Aim: find the biaxial strain in the (0001) plane at which GaSe (R3m) has a minimum direct gap of 0.588 eV (tolerance 0.040 eV). Method: PBE+D3(BJ), run in GPAW 26.7.0. Calculations are limited to the settings -1.6, -0.8, 0, +0.8 and +1.6 %.

The first calculation, at 0 %, comes out at 0.787 eV. The value is too high, but a single run gives no direction. Tried -1.6 % next and got 1.177 eV.

From a linear estimate the target lies at about +0.82 %. The run at +0.8 %, as near as is available, gives 0.598 eV. That meets the target of 0.588 eV within tolerance. No further runs needed.